Searching among crystals of space group Fm-3m that contain oxygen for a wanted band gap

This section searches 13 crystals of space group Fm-3m that contain oxygen for one with a band gap of 1.9 eV. A deviation of 0.1 eV is allowed. Each candidate is calculated separately with PBE in SIESTA.

The next table shows one value per candidate. It is the formation energy, taken from earlier calculations.

| candidate | formation energy (eV/atom) |
|---|---|
| Sr2TiSnO6 | −2.7355 |
| BaSrZr2O6 | −3.3998 |
| Ba2CaMoO6 | −2.8979 |
| Sr2CuWO6 | −2.3302 |
| Sr2ZrSnO6 | −2.7743 |
| BaCaZr2O6 | −3.2941 |
| Ca2ZrTiO6 | −3.2876 |
| Ba2NaReO6 | −2.5195 |
| RbLiTa2O6 | −2.6445 |
| TiTaPb2O6 | −2.2868 |
| Ba2AgIO6 | −1.3884 |
| Ba2TiMoO6 | −2.8491 |
| Ba2YTaO6 | −3.3155 |

Earlier results for crystals of space group Fm-3m that contain oxygen show a trend. Those with a higher formation energy mostly have a smaller band gap. We use this to guide the choice. The first candidate is TiTaPb2O6. Its band gap comes out as 0.0 eV. The last result is below the target. So I looked for a lower formation energy. Ba2CaMoO6 has a formation energy of −2.8979 eV/atom and gives 2.0 eV. The result lies within the tolerance. This crystal is the answer, found after two runs.